The strain along [010] under uniaxial stress at which the volume per atom of AlGaIn3As5 (Cm) equals 25.729 Å³, to within 0.010 Å³, is found by calculations in the unnamed plane-wave code with PBEsol. The calculations are restricted to the settings -1, -0.5, 0, +0.5 and +1 %.

At 0 %, the first run yields 25.850 Å³. With the value too high, the next setting is chosen on the side indicated by physics: stretching a crystal usually gives it more volume. This gives −1 %, with the result 25.728 Å³. The deviation from the target 25.729 Å³ is within the tolerance. The search ends here. Interpolation between the runs gives about −0.992 % for exactly 25.729 Å³.